### Target minimum direct gap of W2MoSe3S3 (single layer): search over strain along the line at right angles to a shortest lattice vector under uniaxial stress

For W2MoSe3S3 (single layer), the strain along the line at right angles to a shortest lattice vector under uniaxial stress is varied until the minimum direct gap is 1.47 eV within 0.01 eV. All runs use BLYP in VASP 6.6.1. Before these calculations, each structure was relaxed with r2SCAN. No settings other than 0, +1.2, +2.4 and +3.6 % are available for runs.

A first run at 0 % yields 1.60 eV. Because the first run, at the end of the range, already came out too high, the search moves to the remaining side and continues with +1.2 %: 1.55 eV. The last two runs, joined by a straight line, put the target at about +3.1 %. The run at +3.6 %, nearest available, gives 1.44 eV. Taking the last two runs as a straight line, the target falls at about +2.9 %. The closest setting available, +2.4 %, yields 1.49 eV. No available setting gives 1.47 eV within the tolerance. It falls between the results for +2.4 % and +3.6 %, and the closer of these is +2.4 %, with 1.49 eV. Linear interpolation suggests about +2.9 %.